**Target mean nearest-neighbour distance of Zr4AlInN2 (P-6m2): scan over biaxial strain in the (0001) plane**

The question was at which biaxial strain in the (0001) plane the mean nearest-neighbour distance of Zr4AlInN2 (P-6m2) would come to 2.441 Å, with a tolerance of 0.001 Å. Calculations with PBEsol in VASP 6.6.1 were used to answer it. Runs were limited to -2, -1, 0, +1 and +2 %, and the answer was sought among these settings only.

The first run, at 0 %, gave 2.446 Å. The value at that point was too high. Since stretching a crystal usually moves its atoms apart, the next run used -1 %, which gave 2.441 Å. The value fell within the tolerance around the target of 2.441 Å, which ended the search.